### Density of crystals that contain gallium: search for a target value

Which of 12 crystals that contain gallium has a density of 5.24 g/cm³, within 0.10 g/cm³? Candidates were calculated one at a time with LDA in GPAW 26.7.0. Each candidate's mean atomic mass, known beforehand, is given in the table below.

```
candidate  structure  mean atomic mass (u)
GaAlP2        Pmc2_1                    40
ScGaO3           R3m                    33
Ga4SbAs2P      P-42m                    73
AlGa2As2P      I-4m2                    58
YMgGa          P-62m                    61
AlGa2N3        I-4m2                    35
GaInSe2          R3m                    86
Al2GaAsP2       Imm2                    43
Ga4Se3S           Cm                    68
Ga6O            R-3m                    62
Ga2IrRu       P4/mmm                   108
GaCuTe2        I-42d                    97
```

Previous results for crystals that contain gallium indicated that the density mostly rose with the mean atomic mass, those with a higher mean atomic mass having a higher density. The search followed this.

The search began with ScGaO3, which gave 4.84 g/cm³. The result was too low. Next came AlGa2N3, with a higher mean atomic mass of 35 u, which gave 5.20 g/cm³. That result was within the tolerance, and the search among the crystals ended with this one.